NbSiAs (P4/nmm): reaching a target volume per atom by varying the pressure

Here I looked for the pressure that gives NbSiAs (P4/nmm) a volume per atom of 15.6 Å³, allowing a deviation of 0.1 Å³. All runs used r2SCAN in the unnamed code. Keep in mind that we can only run the calculations at 0, 2, 4 and 6 GPa, so the answer has to be one of those settings.

The first run, at 0 GPa, gives 16.2 Å³. The current result is too high, and pressure lowers the volume per atom. Putting those two together, the next setting to try was 2 GPa. It gave 16.0 Å³.

Drawing a straight line through the last two results puts the target at roughly 6.0 GPa. The closest setting I could use is 6 GPa, and it gives 15.6 Å³. Since this is within the tolerance, the search is finished, with three runs in total.